# Si6SnPb (R3m): biaxial strain in the (0001) plane required for a given mean nearest-neighbour distance

Task: find the biaxial strain in the (0001) plane that brings the mean nearest-neighbour distance of Si6SnPb (R3m) to 2.4573 Å (tolerance 0.0010 Å). Method: PBE, program: Quantum ESPRESSO. Runs can be carried out at -1.5, -1, -0.5 and 0 % and at no other setting.

First run: 0 %, result 2.4653 Å. The last result is too high, and stretching a crystal usually moves its atoms apart. Accordingly, -1 % is tried next. It yields 2.4485 Å. Fitting a straight line to the last two runs gives roughly -0.48 %. The closest setting is -0.5 %, where the value is 2.4568 Å. The result lies within the tolerance, and the search stops here, after three runs.